Finding the pressure that gives SiS2 (P2_1/c) the right lattice parameter a

Calculations with r2SCAN+D3(BJ) in the unnamed plane-wave code are used to track down the pressure at which the lattice parameter a of SiS2 (P2_1/c) comes to 6.078 Å, allowing a margin of 0.040 Å. Runs are available at 0, 2, 4 and 8 GPa and at no other settings.

A first calculation at 0 GPa yields 6.192 Å. So far the result is too high. Physics offers a guide here: pressure usually shortens the lattice parameters. Following that hint, the next run uses 4 GPa and yields 5.905 Å. Fitting a straight line to the last two points puts the target near 1.6 GPa. At 2 GPa, the nearest setting available, the result is 5.999 Å. The search closes without a match. The target of 6.078 Å lies between the results for 0 GPa and 2 GPa, two adjacent settings, but both miss by more than the tolerance allows. Of the pair, 2 GPa comes nearest with 5.999 Å. Interpolating linearly between them puts the target at about 1.2 GPa.